Crystals that contain manganese screened for net spin moment per atom

We look for a net spin moment per atom of 0.4 μB, within 0.1 μB, among 8 crystals that contain manganese. Each candidate gets its own LDA calculation in FLEUR MaX-R8.1. Before these calculations, the structures had been relaxed with r2SCAN.

Below are the candidates with their density of states near the Fermi level, taken from earlier calculations.

<table>
<tr><th>candidate</th><th>structure</th><th>DOS within 0.2 eV of the Fermi level (states/eV per atom)</th></tr>
<tr><td>MnFeBi2O6</td><td>R-3</td><td>0.44</td></tr>
<tr><td>MnFeAs</td><td>P-62m</td><td>0.78</td></tr>
<tr><td>MnFeBi</td><td>P-62m</td><td>0.99</td></tr>
<tr><td>MnCoRhGe</td><td>F-43m</td><td>0.38</td></tr>
<tr><td>MnFeNiPd</td><td>P4mm</td><td>0.87</td></tr>
<tr><td>MnNi4Ge3</td><td>Im-3m</td><td>0.69</td></tr>
<tr><td>MnCoIrGe</td><td>F-43m</td><td>0.34</td></tr>
<tr><td>Ba2MnMoO6</td><td>Fm-3m</td><td>0.28</td></tr>
</table>

We rely on a trend seen in crystals that contain manganese. There, the net spin moment per atom is mostly larger when the density of states near the Fermi level is higher. The trend applies only to crystals that contain manganese.

1. For the first candidate, MnFeNiPd, the net spin moment per atom is 1.9 μB.
2. Since the result is too high, the next choice is Ba2MnMoO6, with a lower density of states near the Fermi level of 0.28 states/eV per atom. The calculation gives 0.4 μB.

The result matches the target within the tolerance. The search ends with this crystal after two runs.